# Which biaxial strain in the (001) plane brings ZrTiNbN3 (Imm2) to the wanted volume per atom

At which biaxial strain in the (001) plane does ZrTiNbN3 (Imm2) reach a volume per atom of 10.45 Å³, within 0.02 Å³? I worked this out with PBEsol calculations in VASP. For the setting itself, the options are limited to -2.4, -1.6, -0.8 and 0 %.

I started at 0 %, which gave 10.56 Å³.

With the current value too high, and given that stretching a crystal usually gives it more volume, the sensible next step was −0.8 %. It produced 10.46 Å³.

Since that falls inside the tolerance, no further runs were needed. In total it took two runs.